Which of 11 crystals of space group P3m1 has an effective hole mass of 0.193 mₑ, within 0.030 mₑ? The effective hole mass is calculated for one candidate at a time with r2SCAN in GPAW. Before these calculations, the structures were relaxed with PBE. Earlier calculations provide the minimum direct gap for every candidate, as shown below.

| candidate | minimum direct gap (eV) |
|---|---|
| AlGaInAs3 | 0.4 |
| Al3As2P | 2.6 |
| Ga2InB3N6 | 0.9 |
| B2PN | 1.1 |
| Zr3Si5C8 | 1.1 |
| YScGaN3 | 2.3 |
| YAlN2 | 3.0 |
| ZnPbTe2 | 1.2 |
| YScAlN3 | 2.0 |
| YScBN3 | 1.6 |
| Al3Sb2As | 0.8 |

Among crystals of space group P3m1, a larger minimum direct gap has mostly gone with a larger effective hole mass in earlier results. The choice of candidates follows this rule.

The first candidate, Zr3Si5C8, gives an effective hole mass of 0.389 mₑ. To lower the result, Al3Sb2As, with a smaller minimum direct gap of 0.8 eV, is calculated next: 0.210 mₑ. It is thus the crystal sought, found after two runs.